The aim here is to identify, among 13 crystals that contain nitrogen, a crystal whose minimum direct gap equals 0.73 eV within 0.09 eV. Candidates are calculated one after another with LDA in SIESTA. These calculations start from structures that had already been relaxed with r2SCAN+D3(BJ). The following table lists the candidates together with their known mean atomic mass.

```json
[
  {"candidate": "B2AsN", "structure": "C2", "mean atomic mass (u)": 27.64},
  {"candidate": "GaB7N8", "structure": "Imm2", "mean atomic mass (u)": 16.09},
  {"candidate": "ScH4NF4", "structure": "I4/mcm", "mean atomic mass (u)": 13.90},
  {"candidate": "Al2GaB3N6", "structure": "P-6m2", "mean atomic mass (u)": 20.01},
  {"candidate": "AlB2N3", "structure": "R32", "mean atomic mass (u)": 15.10},
  {"candidate": "GaB2N3", "structure": "R32", "mean atomic mass (u)": 22.23},
  {"candidate": "GaB3N4", "structure": "Imm2", "mean atomic mass (u)": 19.77},
  {"candidate": "H2C4SN", "structure": "P2_1/c", "mean atomic mass (u)": 12.02},
  {"candidate": "GaB3N4", "structure": "C2/m", "mean atomic mass (u)": 19.77},
  {"candidate": "AlB3PN3", "structure": "Pmm2", "mean atomic mass (u)": 16.55},
  {"candidate": "AlB3N4", "structure": "C2/m", "mean atomic mass (u)": 14.43},
  {"candidate": "Al2B4PN5", "structure": "P3m1", "mean atomic mass (u)": 16.52},
  {"candidate": "AlB3AsN3", "structure": "Pmm2", "mean atomic mass (u)": 22.04}
]
```

In earlier results for crystals that contain nitrogen, the mean atomic mass and the minimum direct gap mostly move in opposite directions, those with a higher mean atomic mass having a smaller minimum direct gap. This serves as a guide to the choice.

For ScH4NF4, the first candidate, the calculation yields 5.95 eV. Since the value exceeds the target, the next candidate should have a higher mean atomic mass. The choice falls on GaB2N3 (22.23 u), which gives 0.75 eV. This crystal is therefore the one sought, and the search ends.